The task is to find the strain along [0001] under uniaxial stress for which the minimum direct gap of Li4TaNb2BiO12 (R3) equals 2.48 eV, allowing 0.01 eV. Runs are done with r2SCAN+D3(BJ) in the unnamed plane-wave code. The available settings are -3, -1.5, 0, +1.5 and +3 %. No runs are possible between or beyond them.

At 0 % the result is 2.63 eV. That is above the target. With only one point the direction is unclear, so a second run at −1.5 %, giving 2.69 eV. Drawing a straight line through the last two points puts the target near +3.7 %. The closest setting on offer is +3 %. Result: 2.48 eV. This is close enough to 2.48 eV, so the search ends here, after three runs.